# Reaching a chosen mean nearest-neighbour distance in W3Mo5N8 (P-3m1) by adjusting pressure

At which pressure does the mean nearest-neighbour distance of W3Mo5N8 (P-3m1) reach 2.153 Å, within 0.001 Å? To answer this, calculations with r2SCAN in VASP are run at several settings. The calculations, however, can only be carried out at 0, 3, 6 and 12 GPa, and at no other settings.

Starting at 0 GPa, we obtain 2.158 Å.

The result up to this point is too high. It is known that pressure usually brings the atoms closer together, so the setting has to be shifted accordingly, and with 3 GPa the calculation gives 2.153 Å.

The result is close enough to the target value of 2.153 Å to fall within the tolerance, and the search is complete after two runs.